## Tuning the Young's modulus of CaF2 (fluorite) by share of Ca replaced by Cd

The question is which share of Ca replaced by Cd gives CaF2 (fluorite) a Young's modulus of 115.4 GPa, allowing a deviation of 1.0 GPa. I answer it with VASP, at the r2SCAN level. I can only run calculations at the following settings: 0, 25, 50, 75 and 100 %.

The first run, at 50 %, gives 104.3 GPa. The value is below the target. A single run does not tell me the direction, so I try 25 % next and get 109.7 GPa. That moved toward the target without reaching it. I continue in the same direction to 0 % and get 115.3 GPa. This is within the tolerance, so I stop here.